We want the thickness of a film with (100) faces at which Zr3Ti2N5 (C2/m) has a mean nearest-neighbour distance of 2.101 Å, to within 0.003 Å. The runs below use SevenNet-0 in SevenNet. Only the settings 3.5, 7.1, 10.6 and 14.2 Å can be used here, so any value in between has to be judged from these runs.

Starting at 10.6 Å, we obtain 2.130 Å. That is too high, and a single run does not tell us which way to move. A second run at 3.5 Å gives 2.075 Å. Since the results at 3.5 Å and 10.6 Å bracket the target, we try 7.1 Å, which lies between them. The result is 2.100 Å. This is acceptably close to the target of 2.101 Å, so the search is complete.

The runs described above are listed here in the order in which they were carried out.

| thickness (Å) | mean nearest-neighbour distance (Å) |
|---|---|
| 10.6 | 2.130 |
| 3.5 | 2.075 |
| 7.1 | 2.100 |